# Finding the biaxial strain in the (001) plane that gives Al3GaSb2P2 (P-4m2) a chosen mean nearest-neighbour distance

The aim is to find the biaxial strain in the (001) plane at which Al3GaSb2P2 (P-4m2) has a mean nearest-neighbour distance of 2.489 Å, within 0.001 Å. Method: r2SCAN+D3(BJ) in VASP. Runs are possible only at the following settings: 0, +1, +2 and +3 %.

First run: 0 %, result 2.480 Å.

+1 % comes next, because stretching a crystal usually moves its atoms apart and the value so far is too low. It gives 2.489 Å.

This is within the tolerance of the target, so the search ends.